Picking a crystal by density from among crystals that contain nitrogen

Among 14 crystals that contain nitrogen, we are looking for one with a density of 4.957 g/cm³, within 0.200 g/cm³. We compute the density for one crystal after another, using PBE in VASP. We don't have to calculate the mean atomic mass. It is already known for all candidates:

| candidate | structure | mean atomic mass (u) |
|---|---|---|
| Ga2InN3 | R-3m | 49.38 |
| Na4N | Im-3m | 21.19 |
| ZrTi3N4 | Pm-3m | 36.36 |
| Li3Si2N | P-3m1 | 15.17 |
| MgSn2N2 | Cmmm | 57.95 |
| ScGa2N3 | P3m1 | 37.74 |
| La3N2 | Immm | 88.95 |
| Si3N4 | Fd-3m | 20.04 |
| TaN | CsCl type | 97.48 |
| B2N3O | P4/mmm | 13.27 |
| LaNb2N2 | P6/mmm | 70.55 |
| NbAl2N3 | P6/mmm | 31.48 |
| SiN | P4/nmm | 21.05 |
| Be2WN3 | C2/m | 40.65 |

Earlier results give a useful rule for crystals that contain nitrogen: where the mean atomic mass is higher, the density is mostly higher as well. We let this guide the choice.

Starting with Li3Si2N, the density is 1.949 g/cm³. As the result falls short of the target, ScGa2N3, with a higher mean atomic mass of 37.74 u, is calculated next and gives 4.923 g/cm³. This is the one, so we stop the search here.